# Searching single layers for a target electron affinity

The question is which of 13 single layers has an electron affinity of 3.185 eV, to within 0.060 eV. We answer it with HSE06@PBE calculations in GPAW, one candidate at a time. The calculations start from structures relaxed with PBE+D3(BJ).

For each candidate, the band gap is known from earlier calculations and appears in the table below.

| candidate | band gap (eV) |
|---|---|
| Hf3Se5S | 1.4 |
| YBiI6 | 3.9 |
| CaBiS2F | 1.2 |
| CaPb3I8 | 3.5 |
| GeAsSe | 2.7 |
| Mg2SnBr6 | 3.7 |
| BiAsN2F2 | 3.3 |
| HgSbS3 | 2.2 |
| GaSe | 2.9 |
| HC | 4.4 |
| ZrHf3Se7S | 1.3 |
| InBrO | 3.5 |
| AlGaIn2Se6 | 1.9 |

For single layers, earlier results link a larger band gap to a smaller electron affinity in most cases, which directs the search.

We start with CaPb3I8, whose electron affinity comes out at 3.346 eV. To bring the value down, we select Mg2SnBr6, whose band gap of 3.7 eV is larger, and obtain 3.150 eV. This crystal meets the requirement, and no further candidates need checking.